**Ni3Cu5 (P2/m): finding the biaxial strain in the (010) plane that gives the wanted strain normal to the plane**

For Ni3Cu5 (P2/m), which biaxial strain in the (010) plane gives a strain normal to the plane of -1.1 %? A result within 0.1 % counts. We find out with revPBE in SIESTA. Only a fixed set of settings can be run: -1.5, -0.75, +0.75 and +1.5 %.

The first try is at -1.5 %, and it gives 1.7 %. The last value was too high. Since a crystal that is stretched in a plane usually gets thinner across it, the right move is toward +0.75 %. The result there is -0.5 %. The linear estimate from the last two runs is about +1.36 %. The nearest setting is +1.5 %. There we get -1.1 %. That falls within the tolerance. We are done after three runs.

The following table sums up the runs. Rows follow the order in which they were made.

```
strain (%)  normal strain (%)
-1.5                      1.7
0.75                     -0.5
1.5                      -1.1
```